# Determination of the biaxial strain in its plane that gives GaIn5Se6 (single layer) the required band gap

At which biaxial strain in its plane does GaIn5Se6 (single layer) attain a band gap of 1.28 eV, within a tolerance of 0.03 eV? Calculations with PBEsol in VASP are used to answer this. Runs can be carried out at 0, +1, +2 and +3 % only.

At 0 %, the starting point, the calculation returns 1.63 eV. At the extreme setting used first, the computed value is too high. The remaining settings lie on a single side, and +2 % is taken next. It gives 1.29 eV. As this lies within the tolerance, the search terminates here.